A sequence of runs with PET-MAD-S 1.6 in UPET 0.3.1 is carried out to identify the biaxial strain in the (110) plane at which the mean nearest-neighbour distance of Ti5C2N3 (I4/mmm) equals 2.1107 Å within 0.0010 Å. The settings considered here are restricted to -1, -0.5, 0, +0.5 and +1 %.

The search is begun at 0 %, where 2.1196 Å is found. It is known that stretching a crystal usually moves its atoms apart. With the current value too high, the calculation was therefore repeated at -0.5 %, which yielded 2.1101 Å. This lies within the tolerance, and the search was concluded after two runs. An exact value of 2.1107 Å would correspond, by interpolation between the runs, to roughly -0.468 %.